# Which of the crystals that contain hafnium has the wanted formation energy

There are 10 crystals that contain hafnium to choose from. The target is a formation energy of −1.440 eV/atom, with a tolerance of 0.030 eV/atom. The candidates are calculated one after another with SOGGA in VASP. We begin with known values. The following table gives the mean nearest-neighbour distance of each candidate from earlier calculations.

| candidate | structure | mean nearest-neighbour distance (Å) |
|---|---|---|
| Hf3BN2 | Immm | 2.2790 |
| ScHfSb | P4/nmm | 2.9145 |
| Hf3AlN2 | Immm | 2.2315 |
| ZrHf2CN2 | Imm2 | 2.2497 |
| Hf3Si2 | P4/mbm | 2.6018 |
| HfSe | NiAs type | 2.6923 |
| Hf4CN2 | I-4m2 | 2.2164 |
| HfTi5Si4 | P4/m | 2.5090 |
| Hf5TiSi4 | P4/m | 2.5777 |
| Ca3ZrHf2N6 | C2/m | 2.2781 |

The choice of candidate follows earlier results. For crystals that contain hafnium, the mean nearest-neighbour distance and the formation energy mostly rise together.

I started with HfTi5Si4. The calculation gives −0.881 eV/atom.

This is too high. The next choice is Hf4CN2, which has a smaller mean nearest-neighbour distance of 2.2164 Å. Its result is −1.435 eV/atom.

This crystal meets the target. No further candidates need to be checked.